## The biaxial strain in the (0001) plane at which Ag2Au5 (R-3m) attains a chosen volume per atom

The aim here is to find the biaxial strain in the (0001) plane at which Ag2Au5 (R-3m) has a volume per atom of 16.75 Å³ to within 0.02 Å³. We address this with EAM in LAMMPS 22 Jul 2025. Runs are available at -1.5, -0.75, 0, +0.75 and +1.5 % and at no other settings.

The first run, at 0 %, gives 16.87 Å³. The value so far is too high. Since stretching a crystal usually gives it more volume, the next run moved to −1.5 %, which gave 16.66 Å³. Following a straight line through the two most recent runs, we expect the target around −0.86 %. At −0.75 %, the nearest available setting, we obtain 16.76 Å³. This is within the tolerance of the target value, so the search ends here after three runs.